This search looked among 11 crystals with the half-Heusler structure for one with a transverse speed of sound of 4.1 km/s, within 0.1 km/s. Candidates were calculated one after another using PET-OMat-S+D3(BJ) in UPET 0.3.1. Before the search, the mean nearest-neighbour distance of each candidate was already known from earlier calculations:

\begin{tabular}{lr}
\hline
candidate & mean nearest-neighbour distance (Å) \\
\hline
LiAlC & 2.10 \\
TiCoBi & 2.58 \\
NbRuSb & 2.66 \\
NbRuAs & 2.56 \\
ZrPtSi & 2.63 \\
VRuSb & 2.59 \\
LuNiP & 2.50 \\
NbRuBi & 2.71 \\
LuNiBi & 2.73 \\
TaRuSb & 2.66 \\
LiZnP & 2.44 \\
\hline
\end{tabular}

The choice of the next candidate was guided by earlier results for crystals with the half-Heusler structure: in these, a larger mean nearest-neighbour distance was mostly found together with a lower transverse speed of sound. The search began with TiCoBi, whose transverse speed of sound came out as 2.6 km/s. Being too low, this pointed to a crystal with a smaller mean nearest-neighbour distance. The choice was LuNiP, with 2.50 Å, and it gave 2.9 km/s. Since the value was too low, LiZnP was calculated next, as its mean nearest-neighbour distance of 2.44 Å was smaller. The result was 4.1 km/s. The value was within the tolerance, so this crystal was taken as the result of the search.